Thickness of a film with (100) faces and the mean nearest-neighbour distance of ZrSi (Pnma)

At which thickness of a film with (100) faces does the mean nearest-neighbour distance of ZrSi (Pnma) reach 2.5459 Å, within 0.0004 Å? Calculations with PBEsol in Quantum ESPRESSO answer this. We can compute results at 3.5, 6.9, 10.4 and 13.9 Å, and at no other setting.

We start at 13.9 Å. The result is 2.5660 Å. The search started from an extreme setting. That run gave a value that was too high. All remaining settings therefore lie on one side. The next choice was 10.4 Å, which gave 2.5582 Å. This moved toward the target, but not far enough. We go further, to 3.5 Å. The result is 2.5451 Å. The target falls between the values at 3.5 Å and 10.4 Å. A run at 6.9 Å, in between, gives 2.5461 Å. The search ends here. The setting 6.9 Å gives 2.5461 Å, which meets the target.